The question is at which strain along [010] under uniaxial stress the transverse strain of B7SbN8 (Cm) reaches -0.09 %, within 0.02 %. This is answered by calculations with GFN1-xTB in tblite 0.8.0. Apart from -1.5, -0.75, +0.75 and +1.5 %, no settings are accessible to the runs.

A first calculation was made at +1.5 %, giving -0.22 %. The value so far is too low. Since a crystal that is stretched in one direction usually shrinks across it, the next run uses -0.75 %, which gives 0.13 %. A linear estimate from the last two runs puts the target at about +0.66 %. The closest setting available, +0.75 %, was used and gives -0.10 %. The target of -0.09 % is thus met within tolerance, and the search stops here.